### The pressure at which ZrSe2 (fluorite) reaches the wanted density

Our aim was to tune the pressure until the density of ZrSe2 (fluorite) came within 0.20 g/cm³ of 8.59 g/cm³. All runs were done in the unnamed code with PBE. Our choice was restricted to the settings we could actually run, which were -2, -1, 0, 7, 15, 30, 50, 75 and 100 GPa.

We started at 0 GPa and got 5.76 g/cm³. Since pressure raises the density and our value was too low, it made sense to try 7 GPa next. That run gave 6.19 g/cm³. A straight line through the last two runs reaches the target at about 46.1 GPa. The nearest setting we can use is 50 GPa, and it gives 7.90 g/cm³. The linear estimate from the last two runs is about 67.4 GPa. We used 75 GPa, the nearest available setting, which gives 8.62 g/cm³. This meets the target of 8.59 g/cm³ within the tolerance, which ends the search.